This exercise looks for a Debye temperature of 152.8 K, within 10.0 K, among 11 crystals of space group C2. Candidates are run one after the other with PET-OMat-S in UPET.

The table below lists the volume per atom of each candidate from earlier calculations.

| candidate | volume per atom (Å³) |
|---|---|
| Al3Mo3SiGe2 | 14.94 |
| Ti4AlSi4Ge3 | 15.17 |
| WSiGe2O8 | 17.33 |
| Al3Ga3In2As8 | 25.10 |
| Zn4Te2SeS | 25.59 |
| CsRb3Ga4S8 | 31.16 |
| VCoNi3Mo | 11.81 |
| Mg3ZnC4N8 | 14.12 |
| Zn2Sn2As3P | 25.51 |
| Zr2Ti2Si5Ge3 | 16.22 |
| Ta3SiGe5 | 16.17 |

Earlier results for crystals of space group C2 show that those with a larger volume per atom mostly have a lower Debye temperature. This guides the choice of the next candidate.

First we calculate Al3Mo3SiGe2: the Debye temperature is 514.1 K. This is too high, so the next candidate has a larger volume per atom: CsRb3Ga4S8, with 31.16 Å³. It gives 151.8 K. The result matches the target of 152.8 K, so this is the crystal sought. The search ends after two runs.